## Finding the biaxial strain in the (0001) plane that gives Ta2C (CdI2 type) a set in-plane stress

Question: at which biaxial strain in the (0001) plane does the in-plane stress of Ta2C (CdI2 type) reach -6.4 GPa, within 1.0 GPa? Answered with PBE calculations in CP2K 2026.2. Runs are limited to -2, -1, +1 and +2 %.

Initial setting +1 % gives 5.5 GPa. The last result is too high, and more stretching needs more tensile stress. The next run therefore uses -1 % and gives -5.7 GPa. That is near enough to -6.4 GPa, so the search ends after two runs.